The task is to pick from 10 crystals of space group Pm that contain sulfur one whose formation energy is -0.5546 eV/atom, to within 0.0500 eV/atom. I run SevenNet-0 calculations in SevenNet for one candidate after another.

The table below shows the volume per atom for every candidate, taken from earlier calculations.

| candidate | volume per atom (Å³) |
|---|---|
| ZnBe3SO3 | 10.140 |
| Cd4Se3S | 28.998 |
| Mg4Te2SeS | 29.354 |
| Cd4Te2SeS | 32.092 |
| Mg4Se3S | 26.032 |
| Mg2ZnCdS2O2 | 17.794 |
| Zn4Se3S | 22.791 |
| Cd4Hg4SeS7 | 27.147 |
| ZnPt3SO5 | 12.861 |
| BaTiSO2 | 18.332 |

I choose using a trend from earlier results for crystals of space group Pm that contain sulfur: where the volume per atom is larger, the formation energy is mostly higher as well.

For Zn4Se3S, my first candidate, I obtain -0.7347 eV/atom. To bring the value up I need a larger volume per atom, so I calculate Mg4Se3S (26.032 Å³) and find -1.2873 eV/atom. With Mg4Se3S I went further from the target, contrary to the rule of thumb. The volume per atom alone does not decide the matter, and I go on. Since that falls short, I pick Mg4Te2SeS, with the larger volume per atom of 29.354 Å³. Its result is -1.0808 eV/atom. Since that falls short, I pick Cd4Te2SeS, with the larger volume per atom of 32.092 Å³. Its result is -0.5351 eV/atom. With this I have found the crystal for the target of -0.5546 eV/atom after four runs.